Screening crystals of the NiAs type by shear modulus

Which of 9 crystals of the NiAs type has a shear modulus of 7.40 GPa, within 1.00 GPa? We calculate the shear modulus for one candidate at a time with PBE+D3(BJ) in CP2K 2026.2.

The following table gives the mean nearest-neighbour distance of the candidates, taken from earlier calculations.

| candidate | mean nearest-neighbour distance (Å) |
|---|---|
| CdSe | 2.848 |
| InN | 2.371 |
| BiSb | 3.188 |
| CdS | 2.742 |
| InP | 2.757 |
| AlAs | 2.617 |
| AuSn | 2.839 |
| AlN | 2.032 |
| InSn | 3.088 |

For crystals of the NiAs type, earlier results link a larger mean nearest-neighbour distance to a lower shear modulus in most cases. The choice of candidates follows this rule.

We start with AlAs and obtain a shear modulus of 40.21 GPa. The result exceeds the target. We pick a crystal with a larger mean nearest-neighbour distance, AuSn at 2.839 Å, and obtain 22.11 GPa. The last two results, joined by a straight line, point to a mean nearest-neighbour distance near 3.019 Å. Running InSn, whose mean nearest-neighbour distance of 3.088 Å is the nearest among those left, gives 7.98 GPa. The result matches the target of 7.40 GPa, so this is the crystal sought. The search ends after three runs.